## Biaxial strain in its plane as a means of setting the mean nearest-neighbour distance of WMoO6 (single layer)

Calculations with PET-MAD-S 1.6 in UPET 0.3.1 are used to locate the biaxial strain in its plane at which the mean nearest-neighbour distance of WMoO6 (single layer) reaches 1.783 Å to within 0.001 Å. Runs are limited to -1.6, -0.8, 0, +0.8 and +1.6 %, and no intermediate settings are available.

At 0 %, the starting point, the result is 1.793 Å.

Physically, stretching a crystal usually moves its atoms apart. As the value so far is too high, the next run was made with -1.6 %, which yields 1.783 Å. With this, the target of 1.783 Å is met within the tolerance, and the search stops here.